# Which of the films that contain germanium has the desired ionisation energy?

Which of 11 films that contain germanium has an ionisation energy of 4.783 eV, within 0.100 eV? The ionisation energy is calculated with PBE in GPAW, one candidate at a time. Each candidate's band gap is known from earlier work of this kind and is shown in the following table.

```
candidate            crystal structure                    film  band gap (eV)
ZrGeO4(010)                     P2_1/m                   7.4 Å            3.3
SiGe5(100)                        Imm2         8.1 Å, H-capped            1.0
Si3Ge2Sn(100)                     Imm2         4.1 Å, H-capped            1.5
GeSe2(010)                        Fdd2                  22.1 Å            1.1
SiGe6C(11-20)                     P3m1                   3.9 Å            0.5
SiGe2C3(010)                        Cm                   9.6 Å            0.2
Sr3Cd3Ge3Te8S4(100)                  –  13 Å, S at the surface            0.8
GeSn(010)                       P2_1/m         6.6 Å, H-capped            0.8
MgGeN2(100)                     Pna2_1                  11.1 Å            1.3
Mg2Ge(111)                antifluorite                   3.7 Å            0.6
GeO2(100)                       rutile                   8.9 Å            1.9
```

Among films that contain germanium, previous calculations indicate that a larger band gap usually goes with a higher ionisation energy. This trend informs which candidate to examine next. Beginning with Mg2Ge(111), the ionisation energy is found to be 3.527 eV. The last result lies below the target, which points to a crystal with a larger band gap. MgGeN2(100), at 1.3 eV, produces 4.820 eV. That matches the target of 4.783 eV, so this crystal is the one being looked for.